We now ask which of 12 crystals of space group P-43m has a volume per atom of 16.03 Å³, within 0.60 Å³. The volume per atom is calculated with PET-MAD-S 1.6 in UPET 0.3.1, one candidate at a time. We already know the mean atomic mass of each crystal, and the table gives these values.

| candidate | mean atomic mass (u) |
|---|---|
| Al4Sb3As | 68.52 |
| Si5C3 | 22.06 |
| Zn4Se3S | 66.31 |
| Ga4BiAs3 | 89.08 |
| Ga4PN3 | 43.99 |
| Sr4H3F5 | 37.37 |
| Ga4BiP3 | 72.60 |
| Ag4BrCl3 | 77.22 |
| Ga3BP4 | 42.98 |
| Be4TeSe3 | 50.07 |
| ZnCd3Se4 | 89.81 |
| Ga4BiSb3 | 106.64 |

The choice is guided by what earlier results show for crystals of space group P-43m. Within this group, a higher mean atomic mass mostly comes with a larger volume per atom.

1. We start the search with Al4Sb3As and obtain 27.81 Å³.
2. This is too high, so we turn to a crystal with a lower mean atomic mass: Si5C3, whose mean atomic mass is 22.06 u. It gives 12.46 Å³.
3. A linear estimate gives a mean atomic mass of about 32.87 u. Among the remaining candidates, Sr4H3F5 comes closest at 37.37 u. It gives 16.17 Å³.

This is close enough to the target, so we have found the crystal in question.